Matching a set value of maximum zone-centre phonon frequency without LO shift in a screen of crystals of space group P3m1

The search concerned 9 crystals of space group P3m1. A maximum zone-centre phonon frequency without LO shift of 160 cm⁻¹, with a tolerance of 20 cm⁻¹, was to be found, and the candidates were calculated one at a time at the PBEsol level with the unnamed plane-wave code. The candidates are listed below together with their mean nearest-neighbour distance, taken from earlier calculations.

| candidate | mean nearest-neighbour distance (Å) |
|---|---|
| SnC | 2.1780 |
| Si7Ge5 | 2.3819 |
| Al2GaB3As6 | 2.1921 |
| GaIn5SbAs5 | 2.6099 |
| Al6SbAs4P | 2.4563 |
| AlGaInN3 | 1.9498 |
| Cd2HgTe3 | 2.8115 |
| Cu2AgRh | 2.5662 |
| Li2BrCl | 2.3905 |

For crystals of space group P3m1, it was found earlier that the maximum zone-centre phonon frequency without LO shift is mostly lower where the mean nearest-neighbour distance is larger. This trend is used in selecting candidates. A first calculation for SnC gave 649 cm⁻¹. Since the last result was too high, a candidate with a larger mean nearest-neighbour distance was taken. For GaIn5SbAs5 (2.6099 Å), 241 cm⁻¹ was obtained. A result above the target was obtained, so Cd2HgTe3 was selected, having a larger mean nearest-neighbour distance of 2.8115 Å. The calculation gave 149 cm⁻¹. The target of 160 cm⁻¹ is thus met within the tolerance, and the search is concluded after three runs.